### Zinc-doped crystals: search for a crystal with the required maximum gap near the Fermi level

The objective was a maximum gap near the Fermi level of 0.417 eV, within 0.080 eV, from one of 13 zinc-doped crystals. Candidates were calculated one after another in the unnamed code with r2SCAN+rVV10. The change in volume per atom of each candidate was already known from earlier calculations and is listed below.

```
candidate	crystal structure	defect	change in volume (%)
LiO	P6_3/mmc	Zn-doped, cell of 72 atoms	1.1
Al2Os	I4/mmm	Zn-doped, −1.6% biaxial strain in the (001) plane, cell of 48 atoms	0.0
CuHClF	R3m	Zn-doped, −1% biaxial strain in the (0001) plane, cell of 32 atoms	0.1
CdSiP2	I-42d	Zn-doped, cell of 32 atoms	0.7
Al6Ge5	R-3c	Zn-doped, cell of 44 atoms	-0.2
Mg2AlAgTe4	I-42m	Zn-doped, cell of 40 atoms	-0.2
MoS2	P6_3/mmc	Zn-doped, cell of 54 atoms	0.5
InSe	R3m	Zn-doped, cell of 28 atoms	-3.4
LiCl	Immm	Zn-doped, +1.5% biaxial strain in the (110) plane, cell of 54 atoms	0.8
YGa2N3	P3m1	Zn-doped, cell of 24 atoms	0.5
GeBi2Te4	R-3m	Zn-doped, cell of 28 atoms	-1.8
BaYCuS3	Cmcm	Zn-doped, cell of 36 atoms	0.5
Ga2In6As7P	Pm	Zn-doped, cell of 32 atoms	-0.3
```

The candidates were ordered using a trend found in earlier results for zinc-doped crystals: those with a larger change in volume per atom mostly had a larger maximum gap near the Fermi level. A first calculation for Zn-doped CdSiP2 returned 1.591 eV. Since the value exceeded the target, Zn-doped Ga2In6As7P was chosen for its smaller change in volume per atom of -0.3 %. The result was 0.399 eV. This crystal matched the requirement, and the search ended after two runs.